Calculations with PBEsol in VASP, one candidate at a time, are used to find which of 12 point defects in crystals that contain arsenic has a change in volume per atom of -0.6 %, allowing 0.1 %.

What earlier calculations tell us about the distance to the site's neighbours of the candidates is summarised in this table.

```
candidate	crystal structure	defect	mean distance to neighbours (Å)
Hf2SiAs3	P-4m2	Ge-doped, cell of 24 atoms	2.666
In5AsP4	R3m	25% Sn	2.824
LiRh2As	Heusler	Co-doped, cell of 32 atoms	2.474
CdGeAs2	I-42d	Sn-doped, cell of 32 atoms	2.693
Al3Sb2As	P3m1	Sn-doped, cell of 24 atoms	2.763
GaIn2Sb2As	P3m1	Si-doped, cell of 36 atoms	2.510
GaIn4As5	R3m	P-doped, cell of 40 atoms	2.512
Al3As2P	P3m1	Te-doped, +1.2% biaxial strain in the (0001) plane, cell of 24 atoms	2.714
AlGaInAs3	P3m1	Sn-doped, cell of 24 atoms	2.630
Al3InAsN3	P3m1	Zn-doped, +3% biaxial strain in the (0001) plane, cell of 32 atoms	2.070
In4SbAs3	P-43m	12.5% Cd	2.656
Ca3AsCl3	Pm-3m	Se-doped, cell of 28 atoms	2.813
```

In earlier calculations on point defects in crystals that contain arsenic, a larger distance to the site's neighbours has mostly been accompanied by a larger change in volume per atom, which gives the search a sensible direction.

The search starts with Te-doped Al3As2P, which gives 1.0 %. Being too high, the result points towards a smaller distance to the site's neighbours, so P-doped GaIn4As5 is tried next. Its distance to the site's neighbours is 2.512 Å, and it yields -0.5 %. This result is close enough to the target of -0.6 %, which makes this crystal the one sought.